## Finding the biaxial strain in the (001) plane that gives CdCu2SnSe4 (I-42m) a chosen density

The question now is at which biaxial strain in the (001) plane the density of CdCu2SnSe4 (I-42m) reaches 5.454 g/cm³, to within 0.005 g/cm³. I answer it with PBE calculations in Quantum ESPRESSO. Keep in mind that the only settings I am able to compute are 0, +1, +2 and +3 %.

My first calculation is at 0 %. It gives 5.534 g/cm³.

The value so far is too high. Since stretching a crystal usually lowers its density, I move to +2 %, which gives 5.457 g/cm³.

That meets the target 5.454 g/cm³ within the tolerance, and I stop.